# A crystal with the chosen maximum zone-centre phonon frequency without LO shift among crystals of space group P-4m2

Among 13 crystals of space group P-4m2, which one reaches a maximum zone-centre phonon frequency without LO shift of 172.2 cm⁻¹, to within 20.0 cm⁻¹? Candidates are calculated one by one with MACE-MPA-0+D3(BJ) in MACE. Earlier calculations provide the mean nearest-neighbour distance for all candidates, listed here.

```
candidate    mean nearest-neighbour distance (Å)
HfVO4                                      1.990
GaIn3P4                                    2.497
YTaO4                                      2.138
YInN2                                      2.222
CaZnO2                                     2.083
HgZnTe2                                    2.706
GaIn3Bi2As2                                2.695
CdHgI4                                     2.829
LuNbO4                                     2.109
NbAlO4                                     1.910
YGaN2                                      2.073
YAlN2                                      2.025
YScN2                                      2.160
```

The choice is guided by earlier results for crystals of space group P-4m2. In these, crystals with a larger mean nearest-neighbour distance mostly have a lower maximum zone-centre phonon frequency without LO shift.

The first candidate is GaIn3Bi2As2, and its maximum zone-centre phonon frequency without LO shift comes out as 208.5 cm⁻¹.

The result is above the target. I turn to a crystal with a larger mean nearest-neighbour distance, HgZnTe2 (2.706 Å), which gives 167.3 cm⁻¹.

This is the crystal that was looked for, so the search ends here.